The aim was to find which of 15 crystals of space group I-4m2 had a bulk modulus of 204.6 GPa, within 10.0 GPa. The bulk modulus was calculated for one candidate at a time with PBEsol in the unnamed code.

Values of mean nearest-neighbour distance for all candidates were available from earlier calculations and are tabulated below.

| candidate | mean nearest-neighbour distance (Å) |
|---|---|
| Al2CuAsTe2 | 2.51 |
| Al2CuAsS2 | 2.31 |
| ZrTiNb2N4 | 2.17 |
| Hf2TiNbN4 | 2.18 |
| Cd3Te2Se | 2.73 |
| Ga5In3Sb8 | 2.69 |
| Zr2HfAlN4 | 2.13 |
| NiPtSi | 2.37 |
| Cu2AgRu | 2.65 |
| LaCuAuGe2 | 2.66 |
| Al2CuAsSe2 | 2.41 |
| BaMgGa3 | 2.81 |
| CoCuRhMo | 2.57 |
| TiPtRuSi2 | 2.44 |
| SrNiAgAs2 | 2.67 |

The choice of candidates followed a trend seen in earlier results for crystals of space group I-4m2: where the mean nearest-neighbour distance was larger, the bulk modulus was mostly lower.

The search began with LaCuAuGe2, which gave 106.4 GPa. Since the value fell short of the target, Al2CuAsSe2 was chosen for its smaller mean nearest-neighbour distance of 2.41 Å. Its result was 72.9 GPa. The rule of thumb failed for Al2CuAsSe2, whose result lay further from the target. The mean nearest-neighbour distance was therefore not the whole story, and the search proceeded. Since the value fell short of the target, Zr2HfAlN4 was chosen for its smaller mean nearest-neighbour distance of 2.13 Å. Its result was 262.7 GPa. A straight line through the last two results put the target at a mean nearest-neighbour distance of about 2.22 Å. Of the remaining candidates, Hf2TiNbN4 came nearest (2.18 Å) and gave 295.2 GPa. For Hf2TiNbN4, the value went the wrong way despite the rule of thumb. The mean nearest-neighbour distance alone did not decide the outcome, and the search went on. Since the value exceeded the target, NiPtSi was chosen for its larger mean nearest-neighbour distance of 2.37 Å. Its result was 209.0 GPa. This crystal met the target, so the search stopped here.